**Matching a target minimum direct gap among crystals that contain tellurium**

We look for a minimum direct gap of 1.9 eV, within 0.1 eV, among 11 crystals that contain tellurium. Each candidate is calculated in turn with r2SCAN in VASP. The crystal structures were relaxed beforehand with PBEsol, a different method from the one used for these values. We already have the mean atomic mass for all candidates, as listed here.

| candidate | structure | mean atomic mass (u) |
|---|---|---|
| Mg7PbTe2Se6 | Amm2 | 69.1 |
| Zn4CdTe2Se3 | R3m | 86.6 |
| SnPbTeSe | R3m | 133.1 |
| Cd2HgTe3 | I-4m2 | 134.7 |
| V2Te2O9 | Fdd2 | 38.5 |
| Mg2ZnPbTe4 | Cm | 103.9 |
| Mg4Te3Se | P-6m2 | 69.9 |
| Ga2Tl2Te3Se | Fmm2 | 126.2 |
| Mg7HgTe2Se6 | Amm2 | 68.7 |
| FeSbTe | P2_1/c | 101.7 |
| Cd4PbTe4Se | R3m | 124.6 |

To choose among the candidates, we use what earlier results show for crystals that contain tellurium: a higher mean atomic mass mostly comes with a smaller minimum direct gap.

We start with FeSbTe. Its minimum direct gap comes out as 0.6 eV. Below the target. Next is V2Te2O9, with a mean atomic mass of 38.5 u, which is lower. The calculation gives 2.3 eV. Too high, so a higher mean atomic mass is wanted next. Mg7HgTe2Se6, with 68.7 u, gives 2.0 eV. This crystal is the one that was looked for, so the search stops here.